## Selecting among crystals that contain aluminium by minimum direct gap

The search looks among 13 crystals that contain aluminium for one with a minimum direct gap of 2.580 eV, within 0.100 eV. Candidates are calculated one by one with LDA in VASP. The table lists the formation energy of each candidate from earlier calculations.

```
candidate	formation energy (eV/atom)
InAlSb2 (R3m)	-0.101
Al3InSb4 (R3m)	-0.115
ScAlInN3 (C2/m)	-1.167
Al2SbP (P-4m2)	-0.302
Al2CS (R3m)	-0.511
Al5GaN6 (R3)	-1.586
AlIn3P4 (Cm)	-0.297
AlIn5N6 (P31m)	-0.440
LaScAl2O6 (P4/mmm)	-3.537
InAlN2 (R3m)	-0.852
SrAlGeH (P3m1)	-0.616
AlIn3O6 (R3)	-2.280
ScAl5N6 (R3)	-1.744
```

For crystals that contain aluminium, earlier results link the formation energy to the minimum direct gap: where the formation energy is higher, the minimum direct gap is mostly smaller. The choice of candidates follows this.

For AlIn5N6, the first candidate, the minimum direct gap comes out as 0.379 eV. Since the value is below the target, AlIn3O6 is chosen for its lower formation energy of −2.280 eV/atom. Its result is 2.024 eV. With the value too low, the next candidate is LaScAl2O6, with a lower formation energy (−3.537 eV/atom). It yields 2.493 eV. This crystal meets the target of 2.580 eV, so the search stops here.